## Biaxial strain in the (001) plane required for a given in-plane stress of CrWSi4 (Cmmm)

At which biaxial strain in the (001) plane does the in-plane stress of CrWSi4 (Cmmm) equal 4.112 GPa, within 0.800 GPa? PET-OMAD-S calculations in UPET 0.3.1 are used to answer this. Runs are available at -1.6, -0.8, +0.8 and +1.6 % and at no intermediate or further settings.

At −0.8 %, the first calculation gives −4.363 GPa. It is known that more stretching needs more tensile stress. With the current value too low, this points to +1.6 % as the next setting. The run gave 7.693 GPa. The straight line through the two most recent results crosses the target at about +0.89 %. At +0.8 %, the nearest setting available, the result is 4.037 GPa. This is sufficiently close to the target of 4.112 GPa, so the search ends after three runs.